Which of 11 films with (11-20) faces has a surface energy of 1.38 J/m², within 0.10 J/m²? The surface energy is calculated with PET-MAD-S 1.6 in UPET 0.3.1 for one candidate at a time.

Earlier calculations give the mean nearest-neighbour distance of each candidate, listed in the following table.

| candidate | crystal structure | film | mean nearest-neighbour distance (Å) |
|---|---|---|---|
| Al3Ag(11-20) | P-6m2 | 13.0 Å | 2.759 |
| AlIn4P5(11-20) | R3m | 8.2 Å | 2.468 |
| MgZnTe2(11-20) | P3m1 | 6.6 Å | 2.639 |
| LiAgCl2(11-20) | R-3m | 7.4 Å | 2.456 |
| MgPb(11-20) | R-3m | 8.9 Å | 3.015 |
| BiSb(11-20) | R3m | 4.5 Å | 2.971 |
| Pb5Te2Se2S(11-20) | R3m | 8.8 Å | 2.865 |
| AlAg(11-20) | WC type | 8.9 Å | 2.719 |
| Hf2Ti2CN3(11-20) | R-3m | 6.3 Å | 2.067 |
| AlGa2Sb3(11-20) | P3m1 | 8.8 Å | 2.646 |
| TaVN2(11-20) | P-6m2 | 7.2 Å | 2.034 |

Within films with (11-20) faces, earlier results link a larger mean nearest-neighbour distance to a smaller value of surface energy in most cases. The candidates are chosen accordingly.

First, MgZnTe2(11-20) is calculated, giving a surface energy of 0.34 J/m². To raise the value, the next candidate is LiAgCl2(11-20), with a smaller mean nearest-neighbour distance of 2.456 Å. Its result is 0.35 J/m². Because the result is too low, Hf2Ti2CN3(11-20) is calculated next. Its mean nearest-neighbour distance of 2.067 Å is smaller, and it yields 3.16 J/m². The search ends without a match. According to the results obtained and the rule guiding the search, the wanted crystal should have a mean nearest-neighbour distance between 2.067 Å and 2.456 Å, yet no candidate still untried falls in this range. The nearest value, 0.35 J/m², belongs to LiAgCl2(11-20).